**Search for the biaxial strain in the (001) plane that gives TiSi2 (Fddd) the wanted density**

The aim is to find the biaxial strain in the (001) plane at which TiSi2 (Fddd) has a density of 4.03 g/cm³ (within 0.01 g/cm³), using PET-OMAD-S calculations carried out with UPET 0.3.1. Runs are restricted to 0, +0.75, +1.5 and +2.25 %.

The first run, at 0 %, gives 4.18 g/cm³.

Given that stretching a crystal usually lowers its density, and that the value so far is too high, the next setting is +0.75 %. It gives 4.13 g/cm³.

From a straight line through the two most recent results, the target should be met at roughly +2.25 %. At +2.25 %, the nearest available setting, the result is 4.02 g/cm³.

With this value inside the tolerance, the search is complete.